**Finding a target electron affinity in films with (001) faces that contain oxygen**

Among 9 films with (001) faces that contain oxygen, we look for an electron affinity of 2.66 eV within 0.10 eV. Candidates are run one after another, with PBEsol in GPAW.

The table lists the band gap of each candidate from earlier calculations.

| candidate | crystal structure | film | band gap (eV) |
|---|---|---|---|
| SrO(001) | rock salt | 7.7 Å | 2.491 |
| ZnWO4(001) | P2/c | 4.9 Å | 3.861 |
| SiO2(001) | P4_12_12 | 15.8 Å | 3.842 |
| TiGeO4(001) | I4_1/a | 10.2 Å | 2.554 |
| Ge2SnO6(001) | C2/c | 8.0 Å | 1.063 |
| BiAsO4(001) | I4_1/a | 5.8 Å | 2.658 |
| Ti2SeO3(001) | – | 9 Å, Se at the surface | 1.639 |
| Zr3Se2O4(001) | – | 8 Å, Se at the surface | 0.764 |
| HfGeO4(001) | I4_1/a | 10.4 Å | 3.770 |

Earlier results for films with (001) faces that contain oxygen show that a larger band gap mostly goes with a smaller electron affinity. This guides the choice.

The first candidate is SrO(001). Its electron affinity comes out as 1.18 eV.

Too low. Next is Ge2SnO6(001), whose band gap is smaller, at 1.063 eV. The result is 6.00 eV.

This is too high, so we pick a crystal with a larger band gap: Ti2SeO3(001), at 1.639 eV. It gives 5.02 eV.

Across three runs, the search did not reach its goal. The data and the guiding rule place the wanted band gap between 1.639 eV and 2.491 eV. There is no untried candidate in that interval. The nearest value was 1.18 eV, for SrO(001).